## Screening films with (11-20) faces for a target electron affinity

Question: which of 12 films with (11-20) faces reaches an electron affinity of 4.05 eV, to within 0.09 eV? Candidates are run one after another with PBE in VASP 6.6.1.

The band gap of every candidate is already known from earlier calculations:

\begin{tabular}{lrrr}
\hline
candidate & crystal structure & film & band gap (eV) \\
\hline
GaAlN2(11-20) & R3m & 6.3 Å & 1.928 \\
Al2SbP(11-20) & R3m & 8.3 Å & 0.941 \\
ZnCdO2(11-20) & R3m & 3.4 Å & 1.528 \\
CdSnBiP(11-20) & R3m & 8.9 Å & 0.478 \\
Si3Ge2Sn(11-20) & P3m1 & 6.1 Å, H-capped & 1.461 \\
AlGa2As2P(11-20) & P3m1 & 6.0 Å & 0.410 \\
Ge(11-20) & P6\_3/mmc & 4.1 Å, H-capped & 2.649 \\
CaCN2(11-20) & R-3m & 3.7 Å & 3.458 \\
ZnGeSeC(11-20) & R3m & 3.5 Å & 1.570 \\
MgBeO2(11-20) & P3m1 & 7.6 Å & 3.389 \\
Cd3TeSeS(11-20) & P3m1 & 8.8 Å & 1.349 \\
InAs(11-20) & wurtzite & 8.7 Å & 1.000 \\
\hline
\end{tabular}

Among films with (11-20) faces, a larger band gap has mostly gone with a smaller electron affinity in earlier results, and the search uses that as a guide. We start with GaAlN2(11-20), which gives 3.80 eV. That is too low, so next comes a crystal with a smaller band gap: ZnGeSeC(11-20), at 1.570 eV. It gives 3.59 eV. That went the wrong way: ZnGeSeC(11-20) is further from the target, which shows that the band gap doesn't decide everything. We carry on. Since that is too low, we pick InAs(11-20), whose band gap is smaller at 1.000 eV. Its result is 4.09 eV. This is the crystal the search was after, found after three runs.